Which of 13 crystals that contain carbon has a formation energy of -0.714 eV/atom, within 0.080 eV/atom? The formation energy is calculated with LDA in SIESTA, one candidate at a time. The volume per atom of the candidates, from earlier calculations, is as follows.

```
candidate    structure  volume per atom (Å³)
V2C              Fd-3m                10.574
ZrTa5CN5          P3m1                10.555
Ge3Sn4C          P-43m                24.775
TaSnPbC           P3m1                20.376
ZrTi2VC4          C2/m                10.171
Zr2Si3Sn2C3        R3m                15.912
ZrMoCN             R3m                10.940
ZrSi3Ge2C2        P3m1                14.839
WSiC2             P3m1                11.363
Hf5CN4            I4/m                11.317
NbVPC              R3m                12.132
SiGe3C2           P3m1                14.929
Nb2MoCN2          P3m1                10.405
```

Among crystals that contain carbon, a larger volume per atom mostly goes with a higher formation energy, according to earlier results. We use this to choose the next candidate.

1. Our first choice is TaSnPbC, and its formation energy is 0.630 eV/atom.
2. To bring the value down, we pick a crystal whose volume per atom is smaller: NbVPC, at 12.132 Å³. The result is -0.685 eV/atom.

Since this result lies within the tolerance, this crystal is the one sought.